At which biaxial strain in the (001) plane does the minimum direct gap of Mg3ZnO4 (I4/mmm) reach 3.532 eV, within 0.020 eV? We answer this with PBEsol calculations in Quantum ESPRESSO 7.5. The calculations can be run at 0, +1.2, +2.4 and +3.6 % and at no other settings.

The first run, at 0 %, gives 3.626 eV.
+1.2 % is tried next and gives 3.521 eV. It was the only direction left, because the first run used an extreme setting and its value was too high.
This is within the tolerance, so the search ends.